### Which of the crystals that contain rubidium has the wanted Young's modulus?

Which of 16 crystals that contain rubidium has a Young's modulus of 40.7 GPa, within 4.0 GPa? We calculate the Young's modulus with SevenNet-l3i5 in SevenNet, one candidate at a time. The next table collects the mean nearest-neighbour distance for each candidate, as found in earlier calculations.

| candidate | mean nearest-neighbour distance (Å) |
|---|---|
| RbZn2BO3F2 (R32) | 1.80 |
| Rb2KCrF6 (Fm-3m) | 2.26 |
| RbB3C5 (Amm2) | 1.65 |
| CsRbTiCl6 (F-43m) | 2.66 |
| RbKNb2O6 (P4/mmm) | 2.21 |
| RbLaHf2S6 (P4/mmm) | 2.67 |
| Rb2CrAgF6 (Fm-3m) | 2.24 |
| Rb2WCl6 (Fm-3m) | 2.67 |
| RbO3 (I4/mcm) | 1.79 |
| Rb2Hf2O5 (P4/mmm) | 2.24 |
| Cs2RbBr3 (I4/mmm) | 3.58 |
| Rb6AlTlO6 (Cm) | 2.31 |
| RbPbI3 (cubic perovskite) | 3.44 |
| Cs2Rb3KBr6 (Cmmm) | 3.63 |
| Rb2Cd8AsP5 (P2/m) | 2.74 |
| CsRb3K2Br6 (Cmmm) | 3.56 |

Earlier results on crystals that contain rubidium point to a trend: where the mean nearest-neighbour distance is larger, the Young's modulus is mostly lower. This trend guides the choice. First we calculate Cs2Rb3KBr6, which gives a Young's modulus of 15.8 GPa. Since the value lies below the target, we move to a smaller mean nearest-neighbour distance and take RbPbI3, at 3.44 Å. It yields 17.5 GPa. We need a higher value, so we choose Rb2Cd8AsP5, with a smaller mean nearest-neighbour distance of 2.74 Å. Its result is 40.0 GPa. The result lies within the tolerance of the target, which makes this the crystal we seek.